The question here is at which strain along [110] under uniaxial stress the minimum direct gap of TaFeSb (half-Heusler) reaches 1.346 eV, within 0.004 eV. We answer it with LDA+SOC calculations in GPAW. All calculations start from crystal structures relaxed with PBE. The available settings are limited to -3, -1.5, 0, +1.5 and +3 %.

The first calculation is done at -1.5 %. It comes out at 1.415 eV. Too high so far. To see which way the value moves, we make a second run at 0 %, which gives 1.412 eV. The step was in the right direction, so we keep going and run at +1.5 %. The result is 1.384 eV. The last two runs, joined by a straight line, put the target at roughly +3.5 %. At +3 %, the closest setting to that, the result is 1.344 eV. The result is close enough to the target, so we are done after four runs.